Searching crystals of four elements for a chosen mean nearest-neighbour distance

We search 12 crystals of four elements for a mean nearest-neighbour distance of 2.653 Å, within 0.040 Å. Candidates are calculated one by one with PBEsol in VASP 6.6.1. The mean atomic mass is already known for each candidate.

```
candidate	structure	mean atomic mass (u)
TiRuSb2O6	C2/m	49
SnPb2Se2S	I4mm	121
AlIn3AsP3	Amm2	67
AlGa2B3N6	P31m	24
TiCrSiN	R3m	35
Ca2ZrSnO6	Amm2	39
Si4Ge2Sn3C5	Cm	48
Sr3Zn6SbAs5	P31m	77
Sr2VMnO6	P4/mmm	38
CdHg2C3N6	C2/m	53
RbKPtCl6	F-43m	59
Al5In2Sb2As5	R3m	70
```

For crystals of four elements, earlier results show that a higher mean atomic mass mostly goes with a larger mean nearest-neighbour distance. This guides the choice. Starting with TiCrSiN, we obtain 2.121 Å. Since the value is too low, the next candidate has a higher mean atomic mass. That is AlIn3AsP3, with 67 u. Its result is 2.451 Å. The last two results, joined by a straight line, point to a mean atomic mass of about 87 u. Nearest among the remaining crystals is Sr3Zn6SbAs5, with 77 u. Its result is 2.641 Å. This is the crystal we looked for.